Searching crystals of space group P4/mcc for a target formation energy

We look among 10 crystals of space group P4/mcc for one with a formation energy of -2.518 eV/atom, to within 0.100 eV/atom. Each candidate is calculated separately with PBEsol in Quantum ESPRESSO.

For each candidate we already have the volume per atom from previous calculations, as listed here:

| candidate | volume per atom (Å³) |
|---|---|
| Sr2TiSnO6 | 12.489 |
| Ti4NiP | 14.305 |
| Sr2RuSnO6 | 12.614 |
| ZrTiPb2O6 | 12.998 |
| Nb4NiSn | 17.272 |
| Sr2ZrTiO6 | 12.754 |
| Nb4NiSi | 15.597 |
| Zr4AuP | 19.137 |
| NbTe4 | 28.672 |
| Sr2TaGaO6 | 12.260 |

We rely on a trend seen earlier for crystals of space group P4/mcc: where the volume per atom is larger, the formation energy is mostly higher as well. This helps decide which candidate comes next. The calculation for Nb4NiSi, our first candidate, returns -0.398 eV/atom. Too high. We move to a crystal with a smaller volume per atom, namely Sr2TaGaO6 (12.260 Å³), which gives -2.844 eV/atom. According to a straight line through the two most recent results, the target corresponds to a volume per atom of about 12.705 Å³. The candidate closest to this value is Sr2ZrTiO6, with 12.754 Å³, and it produces -3.314 eV/atom. The rule of thumb failed for Sr2ZrTiO6, whose result moved away from the target. Volume per atom is only part of the picture, and the search goes on. To bring the value up toward the target, we try a larger volume per atom. Ti4NiP, at 14.305 Å³, gives -0.670 eV/atom. The last two results, joined by a straight line, indicate a volume per atom of about 13.221 Å³. The next candidate is therefore ZrTiPb2O6, whose volume per atom of 12.998 Å³ is closest, and the calculation gives -2.451 eV/atom. That meets the requirement, and this crystal is the one the search was after. The search took five runs.